At which biaxial strain in the (100) plane does the volume per atom of SiGe (Pmma) reach 22.5 Å³, within 0.1 Å³? We answer this with calculations using WC in SIESTA. Settings in between cannot be run. The allowed settings are -1.2, 0, +1.2 and +2.4 %.

A first run at 0 % gives 21.7 Å³. So far the result is too low. Since stretching a crystal usually gives it more volume, we move to +1.2 %. The result is 22.1 Å³.

The last two runs give a linear estimate of about +2.4 %. The nearest available setting is +2.4 %. There we get 22.5 Å³. The target of 22.5 Å³ is met at +2.4 %, with 22.5 Å³. In total we made three runs.